Problem: 12 crystals of three elements are candidates for a maximum zone-centre phonon frequency without LO shift of 239.9 cm⁻¹, within 20.0 cm⁻¹. We calculate them one by one with PBEsol in GPAW. The mean atomic mass of each candidate is already known:

```
candidate         structure  mean atomic mass (u)
In4As3P                Amm2                 89.38
NbPtSi         half-Heusler                105.36
CsPbF3     cubic perovskite                 79.42
CaSnO3     cubic perovskite                 41.36
Hg4Te3S                Pmm2                152.15
LiAg2Sn             Heusler                 85.35
Al3NiCu2              P-3m1                 44.46
HgSnS2               P4/mmm                 95.86
Cd2TeSe               P-4m2                107.85
Li3PS4                I-42m                 22.50
SiGe2C                P-4m2                 46.34
Ag2AuSn             Heusler                132.85
```

Guide: in earlier results for crystals of three elements, the maximum zone-centre phonon frequency without LO shift is mostly lower where the mean atomic mass is higher.

The search begins with CaSnO3, giving 741.6 cm⁻¹. Since the value is too high, Hg4Te3S follows, its mean atomic mass being higher at 152.15 u. It yields 232.5 cm⁻¹. This is the one looked for. It agrees with 239.9 cm⁻¹ within the tolerance.